The target is a density of 8.36 g/cm³ for Bi2TeSe (P3m1), within 0.01 g/cm³. The setting to vary is biaxial strain in the (0001) plane. Each run uses revPBE+D3(BJ) in VASP. The settings at which a calculation may be performed are restricted to 0, +0.75, +1.5 and +2.25 %.

The first result is 8.44 g/cm³. It comes from the run at +0.75 %. So far the result was too high. It is known that stretching a crystal usually lowers its density. That pointed to +1.5 % as the next setting. The run gave 8.39 g/cm³. A linear estimate puts the target near +1.95 %. The nearest setting available is +2.25 %. There the result is 8.34 g/cm³. Result: no setting fits. The neighbours +1.5 % and +2.25 % straddle the target of 8.36 g/cm³. Both miss it by more than the tolerance. The closer value is 8.34 g/cm³, for +2.25 %. A straight line between the two results reaches the target at about +1.95 %.